Among 10 crystals that contain strontium, the one with an elastic constant C11 of 41.23 GPa, within 10.00 GPa, was sought by calculating one candidate after another with MACE-MPA-0 in MACE.

The table below lists the formation energy of each candidate, as known from earlier calculations.

| candidate | structure | formation energy (eV/atom) |
|---|---|---|
| Cs3Sr | Cu3Au type | 0.136 |
| SrVNiAs2 | I-4m2 | -0.702 |
| BaSrZr2O6 | Fm-3m | -3.364 |
| SrCaZr2O6 | P4/mmm | -3.288 |
| Sr3SiO | Pm-3m | -1.353 |
| SrMnPb2 | I4/mmm | -0.023 |
| SrCa3 | Cu3Au type | 0.012 |
| SrSn2PbO6 | P4/mmm | -1.924 |
| BaSr2Ti3O9 | P-3m1 | -3.267 |
| Ba2SrZr3O9 | P-3m1 | -3.370 |

Among crystals that contain strontium, a higher formation energy has mostly gone along with a lower elastic constant C11 in earlier results, which served as a guide in this search. The first candidate is SrCa3, whose elastic constant C11 comes out as 18.32 GPa. As the result falls short of the target, SrMnPb2, with a lower formation energy of -0.023 eV/atom, is calculated next and gives 47.43 GPa. This is the crystal the search was looking for, so no further candidates were examined.